# Picking from films that contain oxygen by electron affinity

The aim is a crystal with an electron affinity of 3.3 eV, within 0.1 eV, chosen from 11 films that contain oxygen. Candidates are calculated one by one with r2SCAN+D4 in VASP. The crystal structures had been relaxed beforehand with a different method, PBEsol.

Here is the band gap of each candidate, as found in earlier calculations.

| candidate | crystal structure | film | band gap (eV) |
|---|---|---|---|
| LiAlO2(11-20) | R-3m | 7.0 Å | 3.893 |
| Mg2ZnO3(10-10) | P-3m1 | 10.4 Å | 0.353 |
| TeO2(101) | P4_32_12 | 8.1 Å | 2.659 |
| CdO(11-20) | wurtzite | 7.3 Å | 1.017 |
| LiGaO2(11-20) | R-3m | 8.7 Å | 3.173 |
| In2O3(0001) | R-3c | 9.7 Å | 1.963 |
| Al2O3(0001) | R-3c | 8.7 Å | 5.677 |
| BeO(11-20) | wurtzite | 10.8 Å | 6.851 |
| Bi2SeO2(101) | I4/mmm | 3.7 Å | 1.976 |
| CdBiBrO2(010) | P2_1/m | 8.4 Å | 3.321 |
| SiO2(0001) | P3_221 | 9.1 Å | 4.325 |

Earlier results for films that contain oxygen show that those with a larger band gap mostly have a smaller electron affinity. I use this to guide my choice.

Starting with TeO2(101), I get 3.6 eV.

Too high, then. I move to CdBiBrO2(010), whose band gap is larger at 3.321 eV, and get 3.2 eV.

That is within the tolerance, so this is the crystal I was looking for.